**Target density of SrCaRu2O6 (I-42m): scan over biaxial strain in the (001) plane**

At which biaxial strain in the (001) plane does the density of SrCaRu2O6 (I-42m) come to 5.854 g/cm³, within 0.010 g/cm³? Runs with MACE-MPA-0 in MACE were made to find out. Runs were possible only at the following settings: -2.4, -1.2, 0, +1.2 and +2.4 %.

The first run, at 0 %, gave 5.799 g/cm³. The next setting, -1.2 %, was chosen on the side indicated by the fact that stretching a crystal usually lowers its density, as the value so far was too low. It gave 5.860 g/cm³. The result fell within the tolerance, and no further runs were needed. By interpolation, 5.854 g/cm³ itself corresponded to about -1.08 %.